## Finding the share of Ga replaced by In that gives Ga3AlAs4 (P-43m) the wanted volume per atom

For Ga3AlAs4 (P-43m), we search for the share of Ga replaced by In that gives a volume per atom of 23.69 Å³, within 0.30 Å³. Each run uses PET-MAD-S 1.6 in UPET. We pick the answer from 0, 33.3, 66.7 and 100 %, because those are the only settings we can run.

Starting at 100 %, we obtain 26.91 Å³. We begin at the edge of the range and get a value that is too high. This leaves one direction open, so we continue with 66.7 % and obtain 25.52 Å³. The linear estimate from the last two runs points to about 23 %, so we run the nearest setting, 33.3 %, and get 24.17 Å³. Since the last step helps but is too small, we go on to 0 % and obtain 22.84 Å³. No setting reaches 23.69 Å³ within the tolerance. The target lies between the results for 0 % and 33.3 %, but neither comes close enough. The closest is 33.3 %, with 24.17 Å³. A straight line between the two results reaches 23.69 Å³ at about 21 %.